We search for the biaxial strain in the (001) plane that brings the density of TiNiSn (half-Heusler) to 6.962 g/cm³ within 0.010 g/cm³, using PBE in GPAW 26.7.0. Runs are available at 0, +0.75, +1.5 and +2.25 % and at no other setting.

The search begins at +1.5 %, which gives 6.992 g/cm³.

With the value too high, the study turns to the side that the physics favours, because stretching a crystal usually lowers its density. It runs +2.25 % and obtains 6.922 g/cm³.

Settings +1.5 % and +2.25 % are neighbours, and their results enclose the target of 6.962 g/cm³. Neither result lies within the tolerance, so the search stops without a match. The nearest result belongs to +1.5 % (6.992 g/cm³), and a straight line between the two reaches 6.962 g/cm³ at roughly +1.82 %.